To find, among 9 crystals of space group Cmmm, the one with a maximum zone-centre phonon frequency without LO shift of 168.3 cm⁻¹, within 20.0 cm⁻¹, I calculated the candidates one by one using MACE-MPA-0 in MACE.

The following table gives the volume per atom of all the candidates, as found in earlier calculations.

\begin{tabular}{lr}
\hline
candidate & volume per atom (Å³) \\
\hline
LiZr2InNi & 18.66 \\
Al2CoCuRu2 & 12.92 \\
GeTeSe4 & 27.91 \\
HfSiSn2O8 & 11.37 \\
BiAsO4 & 13.28 \\
Sr3ZnO4 & 16.08 \\
HfRu2Pb3O9 & 13.36 \\
Si2GeSnO8 & 9.54 \\
HfGeO4 & 11.20 \\
\hline
\end{tabular}

Among crystals of space group Cmmm, a larger volume per atom has mostly gone with a lower maximum zone-centre phonon frequency without LO shift in earlier results, which helped decide which candidate to try.

The search began with HfSiSn2O8, at 786.4 cm⁻¹. Since the result was above the target, I moved to GeTeSe4, with a larger volume per atom of 27.91 Å³, and got 164.3 cm⁻¹. This is therefore the crystal the search was meant to find, reached after two runs.